The aim is to find, among 8 films that contain oxygen, one with an ionisation energy of 5.0 eV, within 0.1 eV. Candidates are calculated one after the other with PBE in VASP.

From earlier calculations, the mean nearest-neighbour distance is known for each candidate. The values are:

| candidate | crystal structure | film | mean nearest-neighbour distance (Å) |
|---|---|---|---|
| Zn2SnO4(010) | Pbam | 4.9 Å | 1.95 |
| Li2NbBiO6(11-20) | R-3 | 7.9 Å | 1.95 |
| Bi2SO2(101) | I4/mmm | 7.4 Å | 2.30 |
| In2O3(0001) | R-3c | 9.8 Å | 2.11 |
| Y2ZrCdO6(001) | P2_1/c | 11.5 Å | 2.12 |
| Ge2N2O(010) | Cmc2_1 | 5.8 Å | 1.77 |
| ZrTiO4(100) | P-42_1m | 9.5 Å | 1.90 |
| Ba2PbO4(001) | I4/mmm | 13.4 Å | 2.34 |

The search is guided by earlier results for films that contain oxygen, in which a larger mean nearest-neighbour distance mostly came with a lower ionisation energy.

The first candidate is Zn2SnO4(010). Its ionisation energy comes out as 6.1 eV. Too high. A crystal with a larger mean nearest-neighbour distance is chosen, Y2ZrCdO6(001) (2.12 Å), and gives 5.2 eV. The result exceeds the target. Next comes Bi2SO2(101), whose mean nearest-neighbour distance is larger at 2.30 Å. Result: 5.0 eV. The search ends with this crystal.